**Working out the share of Ge replaced by Si needed for a given lattice parameter a in Ni2PdPtGe4 (Pm)**

What we set out to find was the share of Ge replaced by Si that brought the lattice parameter a of Ni2PdPtGe4 (Pm) to 5.312 Å within 0.008 Å, using PBEsol calculations in the unnamed plane-wave code. Only the settings 0, 25, 50, 75 and 100 % are admissible for the calculations.

To begin with we ran at 0 %, and the result was 5.477 Å. That first run, at the outermost setting, gave a value that was too high. Nothing lay past it, so we went the other way to 25 %, and the result was 5.424 Å. From the last two runs, a linear estimate gave about 78 %. We could not run exactly there, so we took 75 % and got 5.366 Å. That step went the right way but not far enough, so we went further, to 100 %. It gave 5.310 Å. That landed within the tolerance, which ended the search. For exactly 5.312 Å, interpolating between the runs gave a setting of about 99.1 %.